### SiC (R3m) and the pressure needed for a target lattice parameter a

We look for the pressure that brings the lattice parameter a of SiC (R3m) to 3.067 Å, within 0.001 Å, using LDA calculations in VASP. Only the settings 0, 1.5, 3 and 6 GPa are available for calculation.

At 1.5 GPa, the calculation returns 3.061 Å.

The current value is too low. It is known that pressure usually shortens the lattice parameters, so the search shifts to 0 GPa and finds 3.067 Å.

This result lies close enough to the target of 3.067 Å, and the search ends after two runs.